Which of the crystals of space group P-43m that contain tin has the required maximum zone-centre phonon frequency without LO shift

Among 10 crystals of space group P-43m that contain tin, we seek one whose maximum zone-centre phonon frequency without LO shift is 125 cm⁻¹, to within 10 cm⁻¹. Each candidate is calculated in turn with MACE-MPA-0, using MACE 0.3.16. The mean atomic mass of each candidate is already known and is listed below.

```
candidate	mean atomic mass (u)
V3Ge4Sn	70
In7Au4Sn	143
In7Cu4Sn	98
Zr3Ge4Sn	85
Ge4SnPb3	129
Hf4GeSn3	143
Si3SnC4	31
Sn5C3	79
Sn3P4	69
In7Ag4Sn	113
```

Since earlier results for crystals of space group P-43m that contain tin show that a higher mean atomic mass mostly accompanies a lower maximum zone-centre phonon frequency without LO shift, we let the mean atomic mass guide the choice.

Starting with Ge4SnPb3, we obtain 164 cm⁻¹. The result exceeds the target. We therefore turn to In7Au4Sn, whose mean atomic mass is higher at 143 u, and obtain 131 cm⁻¹. The value is within the tolerance of the target, and this crystal is the one sought.